We want to find the biaxial strain in the (11-20) plane at which the minimum direct gap of Ge4SnTe4S (R3m) comes to 0.631 eV, to within 0.004 eV, and use rev-vdW-DF2 calculations in Quantum ESPRESSO for this purpose. It is worth keeping in mind that the runs are limited to a fixed set of settings, namely -1.5, -0.75, 0, +0.75 and +1.5 %.

At 0 %, the starting point, the result is 0.606 eV. The result is too low, but from one point we cannot yet see the direction. A second run at −0.75 % gives 0.567 eV. From a straight line through the two latest points, the target should lie near +0.48 %. The closest setting available, +0.75 %, yields 0.623 eV.

The last step went the right way but not far enough, so the next run is at +1.5 %, further on. It gives 0.633 eV. This agrees with the target within the tolerance, which concludes the search. If we interpolate between the runs, the value 0.631 eV itself is reached at roughly +1.350 %.